This memo tracks a search on Si3Ge3N8 (R3). The biaxial strain in the (0001) plane is varied until the mean nearest-neighbour distance is 1.7933 Å within 0.0010 Å. All runs use PET-OMat-S in UPET 0.3.1. The calculations cover 0, +0.75, +1.5 and +2.25 %. No other settings are available.

We begin at 0 % and get 1.7743 Å.

It is known that stretching a crystal usually moves its atoms apart. The value is too low, so +0.75 % is the next setting. It gives 1.7811 Å.

A linear estimate puts the target near +2.10 %. The run at +2.25 %, the nearest available, gives 1.7936 Å.

The target was 1.7933 Å. This result is within the tolerance, so the search stops.